The aim is the share of As replaced by P that brings the density of As (R-3m) to 3.384 g/cm³, within 0.100 g/cm³. Calculations with PBE+D3(BJ) in VASP answer this. Computations were restricted to 0, 25, 50, 75 and 100 %.

We start at 50 %, which gives 4.815 g/cm³.

This exceeds the target, and a single point does not show which way to move. A run at 100 % gives 3.448 g/cm³. This meets the target within tolerance, which ends the search.